### Adjustment of biaxial strain in the (10-10) plane to obtain a given strain normal to the plane in InAlN2 (P3m1)

The aim is to find the biaxial strain in the (10-10) plane for which InAlN2 (P3m1) has a strain normal to the plane of 0.70 %, to within 0.20 %. Calculations with PBEsol, carried out in VASP, serve this purpose. For this purpose, computations are limited to the values -2, -1, +1 and +2 %.

The first run, at -2 %, gives 1.64 %. The result so far is too high. The relation that a crystal that is stretched in a plane usually gets thinner across it determines the side on which the search continues, and the calculation at +1 % yields -0.77 %. A linear estimate based on the last two results places the target near -0.8 %. The run is therefore made at -1 %, the closest available setting, and yields 0.79 %. The target is thereby reached within the tolerance, and the search closes after three runs.